The question is which number of layers brings the minimum direct gap of BN (R3m) to 4.224 eV, within 0.020 eV. Calculations with rev-vdW-DF2 in VASP 6.6.1 answer it. The available settings are limited to 1, 2, 3 and 4 layers.

The first run, at 1 layer, gives 4.690 eV. Run one sat at the edge of the available settings and came out too high. With one side left to search, 2 layers is next. Result: 4.514 eV. The step was in the right direction but too small. At 3 layers, further along, the result is 4.371 eV. Right direction, too short a step. The next run, at 4 layers, gives 4.233 eV. This is within tolerance. The search ends.